### Pressure required for a given change in volume per atom of CsLaCl4 (R-3m)

Calculations with SevenNet-0 in SevenNet are used to find the pressure that brings the change in volume per atom of CsLaCl4 (R-3m) to −10.36 % within 0.50 %. Calculations are available only at the following settings: 1.5, 3, 4.5 and 6 GPa.

The first run, at 6 GPa, gives −16.22 %. The opening run was placed at the end of the range and returned a value below the target. This leaves candidate settings on one side only. The run at 3 GPa follows and yields −10.11 %.

This satisfies the tolerance, and the search is concluded. If interpolated between the runs, exactly −10.36 % would correspond to approximately 3.12 GPa.